Using CP2K 2026.2 with LDA, the ionisation energy is calculated for candidates from 12 films that contain sodium, one at a time, until one reaches 4.736 eV within 0.090 eV. Structural relaxation was carried out separately, with PBEsol, before the present calculations were run. The candidates and their band gap, as obtained in earlier calculations, are tabulated below.

```
candidate       crystal structure    film  band gap (eV)
NaScSi2O6(001)               C2/c  10.3 Å          2.146
Na3AsS4(001)                I-43m  17.5 Å          1.414
NaBS2(010)                 P2_1/c   8.2 Å          2.038
Na3VO4(100)                 I-42m  12.5 Å          2.200
NaSbTe2(11-20)               R-3m  10.9 Å          0.482
NaN3(100)                    C2/m  17.7 Å          3.964
NaC(110)                 I4_1/acd  11.9 Å          3.182
Na6BiSb(11-20)              P-6m2  10.7 Å          0.286
NaBiTe2(11-20)                R3m  10.5 Å          0.880
NaSnN(11-20)               P6_3mc  10.0 Å          0.714
NaSc2AgO4(010)               C2/m   4.8 Å          1.501
Na3PS4(001)                 I-43m  17.3 Å          2.129
```

In earlier work on films that contain sodium, those with a larger band gap were mostly found to have a higher ionisation energy. Candidates are picked with this in mind.

NaScSi2O6(001) is taken first, and its ionisation energy is 5.922 eV.

This is too high, so a crystal with a smaller band gap comes next: NaSbTe2(11-20), whose band gap is 0.482 eV. It gives 4.784 eV.

That matches the target of 4.736 eV to within tolerance, so this crystal is the one sought, found after two runs.